Using UPET 0.3.1 with PET-OMat-S, we calculate the density of 12 crystals of space group R-3m one at a time until one comes within 0.40 g/cm³ of 10.28 g/cm³.

We already know the mean atomic mass of each candidate, collected in the table below.

```
candidate	mean atomic mass (u)
Pb2TeSe	155
NaBiSe2	97
CuIr	128
Ni3Sn	74
Cs4NbBiI12	131
ZrSiS4	41
Al4In	45
Pt3Te4	157
Mg3AlSi8	27
Co3RuSi8	42
Zr5Al2C3	55
Hf7CN6	96
```

Among crystals of space group R-3m, earlier results indicate that the mean atomic mass and the density tend to rise together. This is used to guide the choice.

First up is Cs4NbBiI12, which gives 4.32 g/cm³. The last result is too low, which points to a crystal with a higher mean atomic mass. For Pt3Te4, with 157 u, we get 10.46 g/cm³. This crystal fits the target of 10.28 g/cm³, which ends the search.